## Searching crystals that contain osmium for the desired Young's modulus

The aim here is to find which of 11 crystals that contain osmium has a Young's modulus of 158.6 GPa within 9.0 GPa, calculating the Young's modulus with SevenNet-l3i5 in SevenNet 0.13.0 for one candidate at a time.

For each candidate, the mean nearest-neighbour distance is already known from previous calculations and is shown below.

| candidate | mean nearest-neighbour distance (Å) |
|---|---|
| K2LiOs2O6 (R-3) | 2.1580 |
| Na2OsSe4 (P-62m) | 2.6448 |
| OsSi (P2_13) | 2.3835 |
| Rh3OsB8 (Amm2) | 1.9766 |
| Os4Si3Ge (R3) | 2.4174 |
| Ru3OsB8 (Amm2) | 1.9462 |
| FeOsSb3As (Pm) | 2.4959 |
| LiOsO3 (R-3c) | 1.9338 |
| Ni3Os (I4/mmm) | 2.5297 |
| NbCo3Cu3Os (P-4m2) | 2.5551 |
| Fe3OsB8 (Amm2) | 1.8676 |

Since earlier results for crystals that contain osmium mostly pair a larger mean nearest-neighbour distance with a lower Young's modulus, candidates were chosen with this in mind.

LiOsO3 is taken first, and its Young's modulus comes to 188.0 GPa. The value is too high, which points to a crystal with a larger mean nearest-neighbour distance, and Rh3OsB8, whose mean nearest-neighbour distance is 1.9766 Å, yields 296.2 GPa. The value for Rh3OsB8 runs counter to the rule of thumb and moves away from the target, so the mean nearest-neighbour distance alone does not settle the matter, and the search continues. Since the result lies above the target, the next candidate has a larger mean nearest-neighbour distance. It is OsSi, at 2.3835 Å, and it gives 162.7 GPa. This is the crystal that was sought, and the search ends here.